Our task concerns K3Mo2Cl9 (P6_3/mmc). We look for the biaxial strain in the (0001) plane at which its volume per atom is 29.095 Å³, within 0.080 Å³. The calculations use PBE and run in VASP. Keep in mind that only a few settings are available. They are 0, +1.2, +2.4 and +3.6 %.

At 0 %, the first calculation yields 28.056 Å³. The current value is too low. Here the physics helps, since stretching a crystal usually gives it more volume. The next setting is therefore +1.2 %. It gives 28.603 Å³.

A linear estimate from the last two runs points to about +2.3 %. We cannot use that exact value. The closest setting is +2.4 %, and it gives 29.145 Å³. This is within the tolerance. So the search stops here.